We search 10 crystals that contain zinc for a volume per atom of 33.72 Å³, within 0.50 Å³. Each candidate is calculated in turn with PBE in VASP.

The mean atomic mass of each candidate is already known. The table lists it.

| candidate | structure | mean atomic mass (u) |
|---|---|---|
| Zn4CdTe2S3 | R3m | 73 |
| Zn2SeS | P2_1/m | 60 |
| ZnCd5O6 | C2/m | 60 |
| Zn4SeS3 | P3m1 | 55 |
| Mn2ZnFeC | P4/mmm | 49 |
| Zn3AlPt3Pb | Amm2 | 127 |
| Mg2ZnCdSe4 | Cm | 68 |
| Zn2Cd2HgSe3S2 | Cm | 86 |
| TiZnBi2O6 | P4mm | 63 |
| Zn2Hg3Te5 | Imm2 | 137 |

Earlier results for crystals that contain zinc show that those with a higher mean atomic mass mostly have a larger volume per atom. This guides the choice of candidate.

First comes Mg2ZnCdSe4. Its result is 26.80 Å³. Since the result is too low, Zn2Cd2HgSe3S2 comes next. Its mean atomic mass of 86 u is higher. The calculation gives 25.76 Å³. Zn2Cd2HgSe3S2 does not follow the rule of thumb. Its result is further from the target. Other factors besides the mean atomic mass must matter. We go on. Since the result is too low, Zn3AlPt3Pb comes next. Its mean atomic mass of 127 u is higher. The calculation gives 16.89 Å³. The calculation for Zn3AlPt3Pb moved away from the target. So the rule based on the mean atomic mass does not always hold. The search proceeds. Since the result is too low, Zn2Hg3Te5 comes next. Its mean atomic mass of 137 u is higher. The calculation gives 33.72 Å³. This meets the target of 33.72 Å³, so the search ends here.